On the pressure required for a prescribed lattice parameter b of Al2GaBN4 (Pmm2)

At which pressure does the lattice parameter b of Al2GaBN4 (Pmm2) attain 5.8584 Å, within a tolerance of 0.0500 Å? This question is addressed by rev-vdW-DF2 calculations in VASP 6.6.1. Calculations could be carried out only at 0, 2, 4 and 8 GPa.

A first calculation is made at 0 GPa, giving 6.8398 Å. The value obtained so far is too high. Since pressure usually shortens the lattice parameters, the next run used 4 GPa, which gave 6.2029 Å.

A linear estimate from the last two runs gives about 6.2 GPa. The nearest setting that can be used is 8 GPa, yielding 5.8825 Å. With this result inside the tolerance, the search is complete after three runs in total.